# Which of the indium vacancies has the wanted defect formation energy?

We have 11 indium vacancies. We look for one with a defect formation energy of 1.927 eV, within 0.200 eV. Each candidate is calculated separately with SevenNet-l3i5, using SevenNet.

The table lists the outward shift of the neighbours for each candidate. These values come from earlier calculations.

\begin{tabular}{lrrr}
\hline
candidate & crystal structure & defect & mean outward shift of neighbours (Å) \\
\hline
AlInCu2O4 & P-3m1 & In vacancy, cell of 31 atoms & 0.1 \\
AlInAs2 & Cm & In vacancy (site 2 of 3), cell of 23 atoms & -0.4 \\
Sc2AlInO6 & R3 & In vacancy, cell of 39 atoms & 0.1 \\
Ga3InO6 & R3 & In vacancy, cell of 39 atoms & 0.1 \\
GaInO3 & R-3 & In vacancy, cell of 39 atoms & 0.1 \\
ScInO3 & R-3 & In vacancy, cell of 39 atoms & 0.2 \\
BaSrIn2O5 & Cc & In vacancy (6-fold site), cell of 35 atoms & 0.2 \\
AlGaIn4As6 & Cm & In vacancy (site 2 of 2), cell of 35 atoms & -0.3 \\
YSc2InN4 & C2/m & In vacancy, cell of 31 atoms & 0.2 \\
GaInAs2 & R3m & In vacancy, cell of 27 atoms & -0.4 \\
Sc4In3N7 & C2/m & In vacancy (site 2 of 2), cell of 27 atoms & 0.1 \\
\hline
\end{tabular}

For indium vacancies, earlier results link the two properties: a larger outward shift of the neighbours mostly comes with a higher defect formation energy. This tells us which candidate to try.

Start with the In vacancy in ScInO3. Its defect formation energy is 7.065 eV.

The result lies above the target. So we turn to the In vacancy in AlGaIn4As6, which has a smaller outward shift of the neighbours of −0.3 Å. Its value is 1.788 eV.

So this is the crystal we wanted. The search took two runs.